Target c-axis lattice thermal conductivity at 300 K in crystals of four elements

The question is which of 10 crystals of four elements reaches a c-axis lattice thermal conductivity at 300 K of 9.52 W/(m K), with a tolerance of 0.30 W/(m K). Candidates are calculated individually with PET-MAD-S 1.6+D3(BJ) in UPET.

Earlier calculations give the transverse speed of sound for every candidate, as shown in the following table.

| candidate | structure | transverse speed of sound (km/s) |
|---|---|---|
| Zn2CdHgSe4 | R3m | 1.78 |
| CaAlSbO | P6_3mc | 3.03 |
| CaAlBiO | P6_3mc | 2.46 |
| Cd4HgTe3Se2 | R3m | 1.46 |
| Zn2CdHgS4 | R3m | 1.93 |
| ZnCd4Te3Se2 | R3m | 1.63 |
| Li2Zn2AsP | P-4m2 | 3.50 |
| CaAlPO | P6_3mc | 4.28 |
| MgCd4Te3Se2 | R3m | 1.58 |
| CaAlAsO | P6_3mc | 3.65 |

For crystals of four elements, earlier results link a higher transverse speed of sound with a higher c-axis lattice thermal conductivity at 300 K in most cases. Candidates are picked on that basis.

The first calculation, for Li2Zn2AsP, yields a c-axis lattice thermal conductivity at 300 K of 6.37 W/(m K). Since the value is below the target, a crystal with a higher transverse speed of sound is chosen next. This is CaAlPO (4.28 km/s), which gives 9.69 W/(m K). The calculation for CaAlPO gives 9.69 W/(m K), which meets the target of 9.52 W/(m K) after two runs.